Search among films that contain lanthanum for a given density of states near the Fermi level

Question: which of the 14 films that contain lanthanum has a density of states near the Fermi level of 1.37 states/eV per atom, within 0.04 states/eV per atom? The density of states near the Fermi level is calculated with PBE in VASP, one candidate at a time.

The table lists the mean nearest-neighbour distance of each candidate as obtained in earlier calculations.

```
candidate        crystal structure                    film  mean nearest-neighbour distance (Å)
LaAl2Pb2(10-11)              P-3m1                   3.6 Å                               2.9552
Ca2LaY(0001)                     –  9 Å, Ca at the surface                               3.5457
LaC2(001)                   I4/mmm                   6.6 Å                               1.6970
KLaAl8(010)                   C2/m                   8.9 Å                               2.8053
LaAu2Sn(110)               Heusler                  10.3 Å                               3.0002
LaPtGe(110)                 I4_1md                   4.6 Å                               2.5919
LaSbTe(100)                 P4/nmm                  11.1 Å                               3.1470
La9Al2In(111)                    –  9 Å, Al at the surface                               3.3830
LaPt2SiGe(100)              P4/nmm                   4.4 Å                               2.5531
La2Sb(100)                  I4/mmm                   7.0 Å                               3.3063
LaMnSi2(001)                  Cmcm                   8.1 Å                               2.5425
La2InCu2(101)               P4/mbm                   3.5 Å                               2.7502
La2ZnAu(110)                P4/mmm                  10.7 Å                               3.1336
LaZn(110)                CsCl type                  10.6 Å                               3.1639
```

Among films that contain lanthanum, a larger mean nearest-neighbour distance has mostly gone with a higher density of states near the Fermi level in earlier results. The choice of candidate follows this trend.

1. Run 1, LaMnSi2(001): 0.64 states/eV per atom.
2. Too low. Next candidate, larger in mean nearest-neighbour distance: La9Al2In(111) (3.3830 Å), with 1.37 states/eV per atom.

This crystal is the one sought, and the search ends.